## In-plane stress of RbGeI3 (R3m) versus biaxial strain in the (10-10) plane: search for a target value

Runs with vdW-DF-cx in SIESTA determine at which biaxial strain in the (10-10) plane the in-plane stress of RbGeI3 (R3m) comes to −0.79 GPa, within 0.10 GPa. Runs can be made at -3, -1.5, +1.5 and +3 % and at no other settings.

Starting at +3 %, the result is 0.69 GPa.

The result so far is too high. The search continues on the side indicated by the fact that more stretching needs more tensile stress, with +1.5 % giving 0.39 GPa.

Fitting a straight line to the last two runs puts the target near −4.4 %. At −3 %, the nearest available setting, the result is −1.04 GPa.

The results at −3 % and +1.5 % bracket the target. A run at −1.5 %, between them, gives −0.45 GPa.

The target of −0.79 GPa lies between the results for −3 % and −1.5 %, which are neighbouring settings, yet neither result is within tolerance. The search ends without a match. The nearest result, −1.04 GPa, comes from −3 %. Linear interpolation places the target at about −2.4 %.

Summary of all runs in order of execution:

```
strain (%)  in-plane stress (GPa)
3                            0.69
1.5                          0.39
−3                          −1.04
−1.5                        −0.45
```